For 13 crystals that contain niobium, the formation energy is calculated successively with RPA@r2SCAN in VASP until one is found with a value of −1.183 eV/atom, within 0.100 eV/atom. The calculations rest on crystal structures obtained beforehand by relaxation with r2SCAN.

For all candidates, the mean atomic mass is available beforehand and appears in the table that follows.

<table>
<tr><th>candidate</th><th>structure</th><th>mean atomic mass (u)</th></tr>
<tr><td>HfNbAlN3</td><td>P-3m1</td><td>57</td></tr>
<tr><td>NbRhGe</td><td>half-Heusler</td><td>89</td></tr>
<tr><td>NbPt</td><td>R-3m</td><td>144</td></tr>
<tr><td>NbGaO4</td><td>I-4m2</td><td>38</td></tr>
<tr><td>NbS</td><td>I4_1md</td><td>62</td></tr>
<tr><td>K2TaNbO6</td><td>Fm-3m</td><td>45</td></tr>
<tr><td>NbRu4Mo</td><td>C2/m</td><td>99</td></tr>
<tr><td>TaNbN2</td><td>Pmma</td><td>75</td></tr>
<tr><td>Li2TaNbO6</td><td>R3</td><td>38</td></tr>
<tr><td>BaNbO3</td><td>cubic perovskite</td><td>56</td></tr>
<tr><td>K2TaNbO6</td><td>P4/mmm</td><td>45</td></tr>
<tr><td>TaNbWC3</td><td>P3m1</td><td>82</td></tr>
<tr><td>Nb3Co2Cu</td><td>P4/mmm</td><td>77</td></tr>
</table>

The choice of candidates rests on earlier findings for crystals that contain niobium, according to which their mean atomic masses and formation energies mostly increase together.

The search begins with Nb3Co2Cu, for which the calculation gives 0.036 eV/atom.

Since the value exceeds the target, the search turns to a crystal with a lower mean atomic mass, namely K2TaNbO6 (Fm-3m) (45 u). The result is −2.781 eV/atom.

A straight line through the last two results places the target at a mean atomic mass of about 63 u. Among the remaining candidates, NbS comes nearest, with 62 u, and gives −1.134 eV/atom.

Accordingly, this is the crystal sought, and no further candidates need to be examined.